Among 17 films that contain manganese, a net spin moment per atom of 1.44 μB, within 0.06 μB, is sought. Each candidate is calculated in turn with PBEsol in SIESTA. For each candidate, the density of states near the Fermi level from earlier calculations is:

```
candidate           crystal structure                     film  DOS within 0.2 eV of the Fermi level (states/eV per atom)
Mn3CrTe4(10-10)                 P-3m1                    7.1 Å                                                      0.673
MnFe2Co(110)                     P4mm                    3.9 Å                                                      1.165
MnCoGe(11-20)                P6_3/mmc                    4.0 Å                                                      0.973
LaMnSi(100)                    P4/nmm                    4.0 Å                                                      0.683
MnFe2Ni3(110)                    Pmmm                    6.1 Å                                                      0.960
MnAs(100)                        Pnma                    5.4 Å                                                      0.685
Mn2Co4Pd3(001)                      –  12 Å, Mn at the surface                                                      0.904
MnCoSn(11-20)                P6_3/mmc                    8.6 Å                                                      0.801
YMn2GeC(100)                     Cmcm                    7.4 Å                                                      0.746
MnNiAs2(11-20)                      –   7 Å, Mn at the surface                                                      0.718
MnFe2Ni2(110)                       –   8 Å, Mn at the surface                                                      1.042
SrMnCuAs2(100)                  I-4m2                    8.1 Å                                                      0.300
Ba2TiMnSe5S(10-10)                  –   12 Å, S at the surface                                                      0.274
MnFeNi2(100)                    I-4m2                    7.0 Å                                                      1.060
MnPtAs(110)              half-Heusler                    8.4 Å                                                      0.379
MnFe3(110)                     P4/mmm                    7.8 Å                                                      1.149
MnCoSn2(110)                  Heusler                    6.7 Å                                                      0.702
```

For films that contain manganese, earlier results link a higher density of states near the Fermi level to a larger net spin moment per atom in most cases. The choice follows this rule.

Starting with YMn2GeC(100) gives a net spin moment per atom of 0.65 μB.

The value lies below the target, so MnFeNi2(100) is chosen for its higher density of states near the Fermi level, 1.060 states/eV per atom. It yields 1.91 μB.

The last two results, joined by a straight line, suggest a density of states near the Fermi level of about 0.943 states/eV per atom. The nearest candidate still available is MnFe2Ni3(110) at 0.960 states/eV per atom. It gives 1.82 μB.

This is too high, so the next candidate has a lower density of states near the Fermi level: MnCoSn(11-20), with 0.801 states/eV per atom. It gives 1.41 μB.

This meets the target within the tolerance, so the search ends here with this crystal.